Searching over the strain along [001] under uniaxial stress for a chosen volume per atom of BaSrTi2O6 (Fm-3m)

At what strain along [001] under uniaxial stress does BaSrTi2O6 (Fm-3m) get a volume per atom of 12.70 Å³, within 0.01 Å³? Calculations with PBE in Quantum ESPRESSO 7.5 answer that. Settings other than -1.6, -0.8, 0, +0.8 and +1.6 % could not be run, so only those values are covered.

At 0 %, the first calculation comes out at 12.65 Å³. So far the result is too low, and stretching a crystal usually gives it more volume. That points to +1.6 %, and running it gave 12.75 Å³.

Drawing a straight line through the last two points puts the target near +0.80 %. At +0.8 %, the closest setting available, the result is 12.70 Å³. That matches 12.70 Å³ within tolerance, so the search is done.

For reference, this table lists every run from the steps above, in order.

```
strain (%)	volume per atom (Å³)
0	12.65
1.6	12.75
0.8	12.70
```